The task is to find which of 9 crystals that contain indium has an elastic constant C12 of 27 GPa, to within 3 GPa. We work through the candidates one by one. The calculations use MACE-MPA-0 in MACE 0.3.16. We already have the mean nearest-neighbour distance for each candidate from earlier calculations. Here they are.

```
candidate,mean nearest-neighbour distance (Å)
Mg2InAgS4 (I-42m),2.49
AlInP2 (P-4m2),2.44
In2AsP (I-42d),2.61
Sc2TiInO6 (R3),2.06
InAs (rock salt),2.86
LiLaIn6 (P4/mmm),3.21
Ti2InB (P6_3/mmc),2.40
NaInO (P4/mmm),2.26
AlIn4Sb5 (R3m),2.80
```

Among crystals that contain indium, a larger mean nearest-neighbour distance mostly goes with a lower elastic constant C12. This is known from earlier results. It guided my choice. We start with In2AsP. The result is 52 GPa. The value is too high, so the next crystal needs a larger mean nearest-neighbour distance. We try InAs (2.86 Å) and get 33 GPa. Since the result is too high, we look for a larger mean nearest-neighbour distance. LiLaIn6 has 3.21 Å. Its result is 27 GPa. The value is close enough to 27 GPa. This crystal is the answer.